### Adjusting biaxial strain in the (001) plane to set the band gap of Sr2SnO4 (I4/mmm)

The aim was a band gap of 2.39 eV for Sr2SnO4 (I4/mmm), with a tolerance of 0.02 eV, reached by varying the biaxial strain in the (001) plane. All runs were done in VASP at the PBE level. Runs were available for -1.5, -0.75, 0, +0.75 and +1.5 %, and only for these.

The search began at 0 %, which gave 2.55 eV. The value was above the target. With one run only the direction was unknown, so +0.75 % was tried next, giving 2.48 eV. From the last two runs, a linear estimate placed the target near +1.71 %. Since +1.5 % was the closest available setting, it was used, giving 2.40 eV. Since this met the target within the tolerance, the search was complete after three runs.